The aim is to find which of 12 crystals that contain caesium has a refractive index of 1.433, to within 0.040. The refractive index is calculated for one candidate at a time with PBEsol in VASP 6.6.1. The candidates and their minimum direct gap, as obtained in earlier calculations, are tabulated below.

| candidate | structure | minimum direct gap (eV) |
|---|---|---|
| CsKNb2O6 | P4/mmm | 1.5 |
| Cs2SnBrCl5 | I4mm | 2.2 |
| Cs3BrCl2 | Immm | 4.5 |
| Cs3RbF4 | Im-3m | 6.1 |
| Cs2PtH6 | Fm-3m | 3.8 |
| Cs2SiF6 | Fm-3m | 7.2 |
| Cs2TiAg2S4 | P4_2/mcm | 1.8 |
| CsTiTlF6 | P3m1 | 4.2 |
| Cs2MgCdBr6 | P-3m1 | 3.2 |
| Cs2KYCl6 | Fm-3m | 5.1 |
| CsNbO3 | P4mm | 2.6 |
| CsMg4P3 | P4/mmm | 1.3 |

Previous results show a tendency, within crystals that contain caesium, for a larger minimum direct gap to go with a lower refractive index. This informs the order in which candidates are examined. Cs2KYCl6 is taken first, and its refractive index is 1.632. The result lies above the target. The next choice, Cs3RbF4, has a larger minimum direct gap of 6.1 eV and gives 1.627. With the value above the target, a candidate with a larger minimum direct gap is needed, and Cs2SiF6 (7.2 eV) gives 1.435. The result is within tolerance of the target, which identifies this as the crystal sought.